We search among 12 crystals that contain aluminium for a crystal with a shear modulus of 112.07 GPa, within 3.00 GPa. We calculate the shear modulus for one candidate at a time with PBEsol in the unnamed plane-wave code. For each candidate, the formation energy is known from earlier calculations, as the following table shows.

```json
[
  {"candidate": "AlGa2In3Sb4P2", "structure": "C2", "formation energy (eV/atom)": -0.130},
  {"candidate": "Al4Ga2Sb3As2P", "structure": "Pm", "formation energy (eV/atom)": -0.222},
  {"candidate": "ZnAlAsS", "structure": "R3m", "formation energy (eV/atom)": -0.629},
  {"candidate": "Sr2NbAlO6", "structure": "P4/mmm", "formation energy (eV/atom)": -3.048},
  {"candidate": "Al2CuRh3", "structure": "P4/mmm", "formation energy (eV/atom)": -0.721},
  {"candidate": "AlGaIn2S6", "structure": "P-6m2", "formation energy (eV/atom)": -0.651},
  {"candidate": "Al2PtRu", "structure": "P4/mmm", "formation energy (eV/atom)": -0.930},
  {"candidate": "NbAlO4", "structure": "Pnc2", "formation energy (eV/atom)": -2.858},
  {"candidate": "Al4CuRh5", "structure": "P4/mmm", "formation energy (eV/atom)": -0.881},
  {"candidate": "AlGaInP3", "structure": "C222", "formation energy (eV/atom)": -0.382},
  {"candidate": "Ti3Al3CoIr2Ru3", "structure": "Imm2", "formation energy (eV/atom)": -0.885},
  {"candidate": "TiAlCu", "structure": "half-Heusler", "formation energy (eV/atom)": -0.191}
]
```

The choice of candidates follows a trend seen in earlier results for crystals that contain aluminium. In these, a higher formation energy usually comes with a lower shear modulus.

Al4Ga2Sb3As2P comes first, with a calculated shear modulus of 34.82 GPa.

To bring the value up, we move to NbAlO4, which has a lower formation energy (-2.858 eV/atom). Its result is 80.34 GPa.

The result lies below the target, which points to Sr2NbAlO6 with its lower formation energy of -3.048 eV/atom. It yields 113.96 GPa.

The value matches the target of 112.07 GPa within the tolerance, so this crystal ends the search after three runs.